The task is to find the share of Ga replaced by In at which the mean nearest-neighbour distance of GaAs (zinc blende) reaches 2.5051 Å, within 0.0050 Å. We answer this with LDA calculations in CP2K 2026.2. The workflow can run calculations only at 0, 25, 50, 75 and 100 %.

A first run at 100 % yields 2.6187 Å.

With the first result too high and the first setting already at the edge of the range, there is only one direction left to search. Running 75 % next gives 2.5210 Å.

The result moved toward the target without reaching it, so the next run goes further, to 25 %, and gives 2.4666 Å.

Fitting a straight line to the last two runs places the target at about 60 %. We take 50 %, the nearest available setting, which yields 2.4956 Å.

The workflow stops here and reports that no setting reaches the target. The target of 2.5051 Å lies between the results of the adjacent settings 50 % and 75 %, and neither is within the tolerance. Of the two, 50 % is closer, giving 2.4956 Å. A linear estimate between them suggests about 59 %.